Which of the crystals that contain zinc has the wanted band gap?

The goal is a band gap of 0.82 eV, within 0.07 eV. The candidates are 16 crystals that contain zinc. We calculate them one after the other with PBEsol, using Quantum ESPRESSO 7.5.

We already know the formation energy of every candidate from earlier calculations:

| candidate | formation energy (eV/atom) |
|---|---|
| Mg2ZnCdSe4 (Pm) | −0.8955 |
| Zn3Cd2Te5 (R3m) | −0.3600 |
| Sc3ZnC (Pm-3m) | −0.4411 |
| Zn5PbSe4S2 (Cm) | −0.5916 |
| YTaZnRe (F-43m) | 0.0739 |
| Mg5Zn5AgAu (Pm) | −0.0167 |
| ZnSnPbS3 (P3m1) | −0.4764 |
| ZnGe4S5 (I4/mmm) | −0.3303 |
| Zn4Se3S (Pm) | −0.6937 |
| Ca2ZnP2 (I4/mmm) | −0.8409 |
| K2ZnS2O6 (R-3m) | −1.6436 |
| ZnNi (CsCl type) | −0.2512 |
| Mg2Zn2Te2SeS (Pm) | −0.7642 |
| ZnBe3Cd2Te3Se3 (P31m) | −0.4782 |
| ZnIn6SiN8 (Pm) | −0.1502 |
| Zn4SeS3 (Cm) | −0.7735 |

We use a trend from earlier results. In crystals that contain zinc, a higher formation energy usually comes with a smaller band gap.

1. The first candidate is ZnGe4S5. The calculation gives 0.00 eV.
2. Too low. We move to a lower formation energy and choose Zn5PbSe4S2, whose formation energy is −0.5916 eV/atom. The result is 0.83 eV.

The search ends here, after two runs. This is the crystal we looked for.